### Target volume per atom of TaNb3C2N2 (R-3m): search over the biaxial strain in the (0001) plane

The volume per atom of TaNb3C2N2 (R-3m) is to be brought to 11.09 Å³, within 0.01 Å³, by choosing the biaxial strain in the (0001) plane. Calculations use MACE-MPA-0 in MACE 0.3.16. Only the settings -1.6, -0.8, 0, +0.8 and +1.6 % are available for calculation.

At 0 %, the first run yields 11.15 Å³.

The last result was too high. The relevant physical fact is that stretching a crystal usually gives it more volume. Accordingly, -1.6 % was chosen next. This run gave 11.04 Å³.

The last two runs, joined by a straight line, point to about -0.87 %. The closest available setting, -0.8 %, gives 11.09 Å³.

This result matches the target of 11.09 Å³ within the tolerance. The search ends here, after three runs.